**Finding the biaxial strain in the (001) plane that gives Cr2CoSe4 (C2/m) a set maximum instantaneous d-shell moment**

w2dynamics 1.1.5 on the bands of Quantum ESPRESSO 7.5 calculations with PBEsol+DMFT guide the search. The target is a maximum instantaneous d-shell moment of 3.376 μB for Cr2CoSe4 (C2/m), within 0.004 μB. We vary the biaxial strain in the (001) plane. We take the structures as relaxed with PBEsol. The DMFT results are for the paramagnetic state at 600 K. We can run the calculation only at -1.5, 0, +1.5 and +3 %.

At 0 % the calculation gives 3.355 μB.

The result lies too low. A single run cannot show the trend. We test +3 % and get 3.397 μB.

Fit a straight line to the last two points. It predicts the target at about +1.5 %. At +1.5 %, the nearest setting, we obtain 3.379 μB.

The result is within the tolerance, so no further run is needed.